Matching a wanted effective electron mass within crystals of space group I-4

This section describes a search over 10 crystals of space group I-4. The target is an effective electron mass of 0.18 mₑ, with a tolerance of 0.01 mₑ, and each effective electron mass is computed with r2SCAN in the unnamed code, one candidate at a time. Earlier calculations provide the minimum direct gap of every candidate, as summarized in the following table.

| candidate | minimum direct gap (eV) |
|---|---|
| Mg2SiGeN4 | 4.157 |
| GaAuSiSe4 | 1.580 |
| LiIn2AgS4 | 1.746 |
| MgAlGaSe4 | 2.933 |
| Na2GaInS4 | 2.837 |
| GeSnS4 | 2.592 |
| SiGe5N8 | 2.862 |
| InCu2BSe4 | 0.962 |
| HfGe2SnO8 | 3.174 |
| ZnAl2Se4 | 2.873 |

To choose among the candidates, we relied on a trend seen in earlier results for crystals of space group I-4: a larger minimum direct gap mostly comes with a larger effective electron mass.

1. Our first candidate, ZnAl2Se4, gives an effective electron mass of 0.22 mₑ.
2. Since the value is too high, the next choice is GeSnS4, with a smaller minimum direct gap of 2.592 eV. Its result is 0.42 mₑ.
3. Here the result for GeSnS4 went against the trend in minimum direct gap, moving away from the target. We take this into account and continue. Since the value is too high, the next choice is InCu2BSe4, with a smaller minimum direct gap of 0.962 eV. Its result is 0.11 mₑ.
4. A straight-line estimate through the latest two results gives a minimum direct gap of about 1.330 eV. Of the candidates not yet calculated, GaAuSiSe4 lies nearest, at 1.580 eV, and yields 0.17 mₑ.

This crystal therefore meets the requirement, which completes the search after four runs.